Selecting from crystals that contain tantalum by mean nearest-neighbour distance

Among 12 crystals that contain tantalum, we look for one whose mean nearest-neighbour distance equals 2.476 Å to within 0.020 Å. The mean nearest-neighbour distance is calculated with PBE+rVV10L in VASP 6.6.1, one candidate after another. To steer the search we use the mean atomic mass, which is already known for every candidate, as shown in the table below.

\begin{tabular}{lrr}
\hline
candidate & structure & mean atomic mass (u) \\
\hline
Ta2Co3Ru3 & Pmmm & 105.2 \\
TaS2 & R3m & 81.7 \\
LuTaN2F2 & P-4m2 & 70.3 \\
TaWMo2Si8 & Cmm2 & 65.1 \\
TaNbP2 & P-6m2 & 84.0 \\
TiTaW2 & P4/mmm & 149.1 \\
Ta2W3 & R-3m & 182.7 \\
TaReMoP3 & P-6 & 92.7 \\
TaVN2 & Pmm2 & 65.0 \\
TaW2Si6 & Fmmm & 79.7 \\
TaNbN2 & P-6m2 & 75.5 \\
Ta2Mo3 & R-3m & 129.9 \\
\hline
\end{tabular}

Among crystals that contain tantalum, a higher mean atomic mass has mostly gone together with a larger mean nearest-neighbour distance in earlier results. We use this trend to decide which candidate to try next. For the first candidate, Ta2W3, the mean nearest-neighbour distance comes to 2.761 Å. Since the result is too high, Ta2Mo3 comes next. Its mean atomic mass of 129.9 u is lower. The calculation gives 2.745 Å. This is too high, so a crystal with a lower mean atomic mass is chosen next: TaReMoP3, with a mean atomic mass of 92.7 u. It gives 2.463 Å. That falls within the tolerance, so the search ends here with this crystal after three runs.